Among 11 crystals that contain niobium, one with a transverse speed of sound of 4.58 km/s (tolerance 0.10 km/s) is sought. Candidates are calculated one by one using PET-OMAD-S in UPET. The table below gives the mean atomic mass of every candidate, known in advance.

```
candidate            mean atomic mass (u)
ZrHfTi2Nb2N6 (P3m1)                 52.94
Ta3Nb (Cmmm)                       158.94
NbW2Si6 (Fmmm)                      69.90
Nb3Au (Pm-3n)                      118.92
Nb8In (I4/mmm)                      95.34
TiNbIr6 (P-6m2)                    161.76
HfNbC2 (P4/mmm)                     73.85
TiNb3C4 (Pm-3m)                     46.83
NbWMo2 (Heusler)                   117.16
Ta3Nb3P2N4 (P1)                     78.30
Ta10NbV (C2/m)                     162.78
```

The choice of candidates follows a trend seen earlier for crystals that contain niobium. Where the mean atomic mass is higher, the transverse speed of sound is mostly lower.

First candidate: HfNbC2. Calculated transverse speed of sound: 3.89 km/s.

The result is too low. TiNb3C4, with a lower mean atomic mass (46.83 u), follows and gives 4.58 km/s.

The search ends here with this crystal. Total: two runs.